At what biaxial strain in the (010) plane is the volume per atom of Pd2TeSe3 (P2_1) equal to 20.376 Å³, within 0.020 Å³? We answer with PBEsol runs in Quantum ESPRESSO 7.5. Runs are possible only at -2.25, -1.5, -0.75 and 0 %.

Start at -1.5 %: the result is 20.290 Å³.

With the value too low and given that stretching a crystal usually gives it more volume, the search moves to 0 %. Result: 20.511 Å³.

A linear estimate gives about -0.92 %. The nearest setting that can be run is -0.75 %. It gives 20.388 Å³.

This is within the tolerance, and the search stops here, after three runs.